Tuning the width of the top valence band of SiC (P6_3mc) by biaxial strain in the plane normal to [001]

Target: a width of the top valence band of 2.47 eV for SiC (P6_3mc), within 0.01 eV. The setting varied is biaxial strain in the plane normal to [001], and the width of the top valence band is calculated with PBEsol using the unnamed code. Runs are available only at 0, +1.5, +2.25 and +3 %.

Run 1 was made at +2.25 % and gave 2.40 eV.

Since the value is too low and the direction is not yet known, a second run was made at +3 %. It gives 2.38 eV.

On a linear estimate the target lies at about −0.38 %. Running at the nearest available setting, 0 %, yields 2.47 eV.

Since this is within tolerance, the search ends after three runs.